Target: a mean nearest-neighbour distance of 1.9995 Å for MgZn2GaInO6 (Pm), within 0.0004 Å. The setting varied is biaxial strain in the (001) plane, and each run uses PET-OMat-S in UPET. Calculations are restricted to 0, +0.5, +1 and +1.5 %, with no values in between.

The first run, at +0.5 %, gives 1.9945 Å. Current value: too low. As stretching a crystal usually moves its atoms apart, the search turns to +1 %, which returns 1.9975 Å.

A linear estimate from the last two runs puts the target near +1.33 %. The closest setting available, +1.5 %, gives 1.9997 Å. That is close enough to 1.9995 Å, and the search finishes here.